At which share of Te replaced by Se does the entropy at 298 K of MgTe (zinc blende) reach 32.1 J/(K·mol of atoms), within 0.3 J/(K·mol of atoms)? I answer this with r2SCAN calculations in VASP. Available settings: 0, 25, 50, 75 and 100 %. Calculations at other settings are not possible.

My first run is at 0 %. It gives 37.6 J/(K·mol of atoms).

My first run used the setting at one end of the range, and its result came out too high. That leaves only settings on one side, so I ran 25 % next, which gives 36.3 J/(K·mol of atoms).

Since the last step helped but did not suffice, I go further, to 50 %, and obtain 34.9 J/(K·mol of atoms).

A straight line through the last two runs reaches the target at about 100 %. The nearest available setting is 100 %, which gives 31.9 J/(K·mol of atoms).

This result lies within the tolerance of the target, and I stop after four runs.